## Screening crystals of space group P-4m2 by isotopically pure lattice thermal conductivity at 300 K

Goal: an isotopically pure lattice thermal conductivity at 300 K of 6.2 W/(m K), within 1.0 W/(m K), among 13 crystals of space group P-4m2. Candidates are calculated singly with PBEsol in VASP. Previous calculations supply the transverse speed of sound for all candidates. They are collected in the following table.

```
candidate,transverse speed of sound (km/s)
AlInAs2,2.60
Cd2TeSe,1.59
Zn3CdSe4,2.11
In3AsP2,2.45
HgCdTe2,1.41
ScAlN2,4.15
Zn2SeS,2.55
Al3InP4,3.68
MgCdSe2,1.83
Al3AsP2,3.92
Al3InSb2As2,2.60
In4AsP3,2.49
ZnBeS2,3.67
```

Earlier results for crystals of space group P-4m2 show that those with a higher transverse speed of sound mostly have a higher isotopically pure lattice thermal conductivity at 300 K. This guides the choice of the next candidate.

1. First comes Cd2TeSe, whose isotopically pure lattice thermal conductivity at 300 K is 4.7 W/(m K).
2. Below the target: the next choice is Zn3CdSe4, with a higher transverse speed of sound of 2.11 km/s, giving 8.0 W/(m K).
3. A straight line through the last two points reaches the target at a transverse speed of sound near 1.83 km/s. Closest among the rest is MgCdSe2, with 1.83 km/s, giving 6.6 W/(m K).

That meets the tolerance. The search ends here after three runs.